## The pressure at which Ba2TaFeO6 (P4/mmm) reaches a chosen mean nearest-neighbour distance

We look for the pressure that brings the mean nearest-neighbour distance of Ba2TaFeO6 (P4/mmm) to 2.1316 Å, allowing a deviation of 0.0020 Å. The runs are PBEsol calculations carried out in VASP. Calculations are available only at 0, 3, 6, 9 and 12 GPa, so the answer has to be chosen from among these settings.

At 9 GPa, the first run gives a value of 2.1039 Å. The result up to now is too low. It is known that pressure usually brings the atoms closer together, so the setting should be changed in that sense, and we therefore try 6 GPa, obtaining 2.1128 Å.

A straight line through the last two runs reaches the target at about -0.3 GPa. The nearest available setting is 0 GPa, which gives 2.1325 Å. The result agrees with 2.1316 Å to within the tolerance, and no further runs are needed.